Searching films that contain iridium for a target surface energy

To find which of 12 films that contain iridium reaches a surface energy of 1.955 J/m² within 0.060 J/m², the candidates are calculated one after another with VASP at the PBE level.

Previous calculations have established the mean nearest-neighbour distance for each candidate, and the table that follows gathers these results.

```
candidate,crystal structure,film,mean nearest-neighbour distance (Å)
Ir2SiGe(100),P2_1,9.7 Å,2.49
Co2Ir(11-20),CdI2 type,5.3 Å,2.39
Pt2Ir(001),Immm,8.3 Å,2.69
IrRu(001),Pmmn,14.2 Å,2.65
Ir2Ru(0001),CdI2 type,13.4 Å,2.67
CoIrSiGe(100),P2_1,13.9 Å,2.34
Al3PtIr(11-20),P3m1,8.4 Å,2.51
RhIrO4(010),Cmmm,6.4 Å,1.97
IrWO4(010),Cmmm,6.8 Å,1.98
LaIrSi3(100),I4mm,8.6 Å,2.53
NiIr2(0001),CdI2 type,12.8 Å,2.58
Ir2P(111),antifluorite,19.4 Å,2.41
```

Earlier results for films that contain iridium show that those with a larger mean nearest-neighbour distance mostly have a higher surface energy, and this trend guided the choice of candidates.

Calculated first, LaIrSi3(100) has a surface energy of 1.220 J/m². Because the last value is too low, Pt2Ir(001) is chosen next for its larger mean nearest-neighbour distance of 2.69 Å, yielding 1.943 J/m². As this result meets the target within the tolerance, this crystal is the one being looked for, and the search was complete after two runs.